The minimum direct gap of Tl3BiF6 (Fm-3m) is to reach 4.320 eV, within 0.020 eV, by a suitable choice of pressure. Calculations with PBE0 in VASP find it. The structures had been relaxed beforehand with a different method, PBE. The search is restricted to 0, 0.5, 1 and 2 GPa, since no other settings can be run.

The first run, at 1 GPa, gives 4.250 eV.

Too low. A single run does not tell the direction, so we try 0 GPa as well and get 4.413 eV.

A straight line through the last two runs reaches the target at about 0.57 GPa. The nearest available setting is 0.5 GPa, which gives 4.331 eV.

Close enough to 4.320 eV, within the tolerance. Done.

The table below collects each run in turn, from first to last.

| pressure (GPa) | minimum direct gap (eV) |
|---|---|
| 1 | 4.250 |
| 0 | 4.413 |
| 0.5 | 4.331 |